### TaAs2 (C2/m): setting the lattice parameter b by share of As replaced by P

Calculations in VASP with PBEsol are used here. They should find the share of As replaced by P at which TaAs2 (C2/m) reaches a lattice parameter b of 3.3726 Å, within 0.0008 Å. Each run must use one of the listed settings. These are 0, 4.17, 8.33 and 12.5 %.

The first run, at 8.33 %, gives 3.3670 Å.

This falls short of the target. A single point cannot show the way. At 0 %, the second run gives 3.3731 Å.

Close enough. The target of 3.3726 Å is reached, and the search ends after two runs.

For exactly 3.3726 Å, interpolation between runs gives about 0.68 %.